## Tuning the orbital moment of the most magnetic element of CoAg (R-3m) by pressure

At which pressure does the orbital moment of the most magnetic element of CoAg (R-3m) equal 0.0869 μB, within 0.0005 μB? The question is answered by LDA calculations in the unnamed code. Structural relaxation preceded these calculations and was performed with PBEsol. The admissible settings for a run are limited to 0, 2, 4, 6 and 8 GPa.

The initial run is made at 0 GPa and gives 0.0943 μB. At the limit of the range the value obtained was higher than required. The search therefore moves inward to 4 GPa, for which the calculation gives 0.0890 μB. A straight line through the last two runs reaches the target at about 5.6 GPa. The nearest available setting, 6 GPa, gives 0.0866 μB. This meets the target: at 6 GPa the value is 0.0866 μB, after three runs.